**Matching a target mean nearest-neighbour distance among crystals of three elements**

Calculations with MS2, run in GPAW 26.7.0, are made one candidate at a time to find which of 15 crystals of three elements reaches a mean nearest-neighbour distance of 2.85 Å, within 0.03 Å. The candidates and their known values of the mean atomic mass are given below.

```
candidate     structure  mean atomic mass (u)
LiMg2Au         Heusler                 63.13
CoNi2Ge6         I4/mmm                 68.01
AlCoCu             I4mm                 49.82
MnAu2Sn         Heusler                141.90
TiRhAs     half-Heusler                 75.23
CdHgS2             P3m1                 94.28
Al2AsP             P3m1                 39.96
Na3LiH4           Pm-3m                  9.99
AlSiP              P3m1                 28.68
LaAgO2             R-3m                 69.69
ScIn3N4           P-43m                 55.68
InAlSb2           P-4m2                 96.33
Al2SbAs           P-4m2                 62.66
Ti2TaCu3           P3m1                 77.89
CrCo2Ge         Heusler                 60.62
```

Within crystals of three elements, those with a higher mean atomic mass have mostly shown a larger mean nearest-neighbour distance in earlier results, and this guides the search.

First in line is CrCo2Ge, with a calculated value of 2.46 Å.

The result lies below the target. The next candidate therefore has a higher mean atomic mass: CdHgS2, at 94.28 u, which gives 2.55 Å.

This is too low, so a crystal with a higher mean atomic mass is tried next: MnAu2Sn, whose mean atomic mass is 141.90 u. It gives 2.86 Å.

With this result, the search has found its crystal after three runs.